Using PBEsol in VASP 6.6.1, I searched for the pressure at which ZnCO3 (R-3c) has a linear thermal expansion coefficient at 300 K of 7.0 ×10⁻⁶/K, to within 0.2 ×10⁻⁶/K. The available runs cover 0, 2.5, 5 and 10 GPa and nothing in between.

Starting at 2.5 GPa, I obtain 9.5 ×10⁻⁶/K. That is too high, and one run does not tell me which way to go, so I try 5 GPa next. It gives 8.5 ×10⁻⁶/K. A straight line through the last two runs reaches the target at about 8.8 GPa. The nearest setting available is 10 GPa, which gives 7.0 ×10⁻⁶/K. So the answer is 10 GPa, where the value is 7.0 ×10⁻⁶/K, close enough to 7.0 ×10⁻⁶/K. I needed three runs.